# Screening crystals that contain indium for a target mean nearest-neighbour distance

The search covers 12 crystals that contain indium. For each candidate, Quantum ESPRESSO calculates the mean nearest-neighbour distance with PBE. The target is 1.88 Å, with a tolerance of 0.04 Å. The table below gives the known mean atomic mass of each candidate.

<table>
<tr><th>candidate</th><th>structure</th><th>mean atomic mass (u)</th></tr>
<tr><td>AlInBi2</td><td>R-3m</td><td>140</td></tr>
<tr><td>Ga5InN6</td><td>P3m1</td><td>46</td></tr>
<tr><td>Al3In2BN6</td><td>P3m1</td><td>34</td></tr>
<tr><td>Al2In4As3P3</td><td>P3m1</td><td>69</td></tr>
<tr><td>GaIn3Sb2As2</td><td>R3m</td><td>101</td></tr>
<tr><td>ScGaInN3</td><td>P3m1</td><td>45</td></tr>
<tr><td>In2O3</td><td>P6/mmm</td><td>56</td></tr>
<tr><td>AlIn5As6</td><td>Immm</td><td>88</td></tr>
<tr><td>In2F</td><td>CdI2 type</td><td>83</td></tr>
<tr><td>VInO4</td><td>P2/c</td><td>38</td></tr>
<tr><td>Al2GaInAsP3</td><td>Pmm2</td><td>51</td></tr>
<tr><td>In2AsN</td><td>Pmn2_1</td><td>80</td></tr>
</table>

Earlier results cover crystals that contain indium. They show that a higher mean atomic mass mostly comes with a larger mean nearest-neighbour distance. The workflow uses this to pick candidates.

The search begins with Al2In4As3P3, which gives a mean nearest-neighbour distance of 2.52 Å. The value is too high. Al3In2BN6 is calculated next, because its mean atomic mass of 34 u is lower. The result is 1.87 Å. The sought crystal has been found. No further candidates are checked.